# On the biaxial strain in the (10-10) plane required for a prescribed maximum zone-centre phonon frequency without LO shift of ScAlN2 (R3m)

At which biaxial strain in the (10-10) plane does the maximum zone-centre phonon frequency without LO shift of ScAlN2 (R3m) come to 690.10 cm⁻¹, within 2.00 cm⁻¹? This is determined from PBEsol calculations carried out in Quantum ESPRESSO 7.5. The available runs are restricted to -0.75, 0, +0.75 and +1.5 %, and no intermediate settings can be computed.

The first run, at +0.75 %, gives 675.55 cm⁻¹. As the result is too low and its dependence on the setting is not yet known, a second run follows at 0 %, which yields 685.56 cm⁻¹. The last step went in the right direction but not far enough. The next run, at -0.75 %, further along, gives 695.47 cm⁻¹. The search ends without a suitable setting. Although 690.10 cm⁻¹ lies between the results for the adjacent settings -0.75 % and 0 %, both fall outside the tolerance. The nearer result is that for 0 %, 685.56 cm⁻¹, and a straight line between the two reaches the target at about -0.34 %.